## Locating a prescribed minimum direct gap among crystals that contain zinc

The aim of this search is to find which of 17 crystals that contain zinc has a minimum direct gap of 1.373 eV, within 0.090 eV. The minimum direct gap is calculated for one candidate at a time with LDA in SIESTA 5.4.2.

The mean atomic mass of each candidate is already known and is listed in the following table.

| candidate | structure | mean atomic mass (u) |
|---|---|---|
| ZnSnO2 | P4mm | 54 |
| ZnSnP2 | I-42d | 62 |
| Zn6Te5Se | P31m | 92 |
| MgZn3Se2S2 | Amm2 | 55 |
| MgZn2CdS4 | P3m1 | 49 |
| ZnCd3Se4 | Cm | 90 |
| MgZnO2 | C2/m | 30 |
| ZnGe2SnN4 | Cm | 48 |
| Zn2SiSnO6 | R3 | 37 |
| ZnCd3Se2S2 | Cm | 78 |
| Zn5Se2S3 | R3m | 58 |
| ZnPbSeS | R3m | 96 |
| ZnCd2Hg2Te5 | Imm2 | 133 |
| ZnInPTe | R3m | 85 |
| Mg3ZnO4 | Pm-3m | 25 |
| Zn4Te2SeS | P-42m | 78 |
| ZnPbTe2 | P-4m2 | 132 |

Earlier results for crystals that contain zinc show that those with a higher mean atomic mass mostly have a smaller minimum direct gap, and this guides the choice of candidates. The first candidate is Mg3ZnO4, whose minimum direct gap comes out as 3.638 eV. The last result is too high, so a crystal with a higher mean atomic mass was taken next: ZnPbSeS, with a mean atomic mass of 96 u. It gave 1.516 eV. Since the value exceeds the target, the next candidate was chosen with a higher mean atomic mass. This is ZnPbTe2, at 132 u, and the result was 1.318 eV. ZnPbTe2 meets the target with 1.318 eV, after three runs.